The biaxial strain in the (10-10) plane is sought at which the mean nearest-neighbour distance of Cd3SeS2 (P-3m1) comes to 2.7249 Å (tolerance 0.0005 Å). Method: PBEsol in the unnamed plane-wave code. Runs are possible only at 0, +0.5, +1 and +1.5 %.

The first run, at +0.5 %, gives 2.7218 Å. Too low, but which way to go is not yet known. At +1 %: 2.7185 Å.

The last two runs, joined by a straight line, point to about +0.03 %. At 0 %, the closest available, the result is 2.7250 Å. This lies within the tolerance. Done after three runs.